The biaxial strain in the (0001) plane at which ScGe2SbTe5 (P3m1) reaches the effective electron mass I was after

For ScGe2SbTe5 (P3m1), I searched for the biaxial strain in the (0001) plane that sets its effective electron mass to 0.201 mₑ, within 0.004 mₑ, using r2SCAN in VASP. The geometries were relaxed beforehand, using rev-vdW-DF2. The settings available to me were limited to -1.5, -0.75, 0, +0.75 and +1.5 %.

The first calculation, at +0.75 %, comes out at 0.229 mₑ. The result is too high, and I do not yet know which way to turn. At 0 %, I get 0.211 mₑ. Fitting a straight line to the last two runs points to about -0.42 %. The nearest setting, -0.75 %, gives 0.189 mₑ. No available setting meets the target of 0.201 mₑ within the tolerance. It sits between the results for -0.75 % and 0 %, which are neighbours, and the nearer one is 0 % at 0.211 mₑ. Interpolating linearly between the two puts the target at about -0.34 %.